## Search over number of layers for a target minimum direct gap in GeSe (Pnma)

We looked for the number of layers at which GeSe (Pnma) has a minimum direct gap of 1.488 eV, to within 0.010 eV, using HSE06@PBE in GPAW. All calculations started from structures that had been relaxed with rev-vdW-DF2. Calculations could be set up at 1, 2, 3 and 4 layers and at no other settings.

The search began at 4 layers. The result was 1.371 eV.

After the first run at the end of the range gave too low a value, the only settings left were on one side of it. We ran 3 layers next. The result was 1.405 eV.

This moved toward the target without reaching it, so we continued to 2 layers. The result was 1.487 eV.

It lay within the tolerance, and the search stopped there.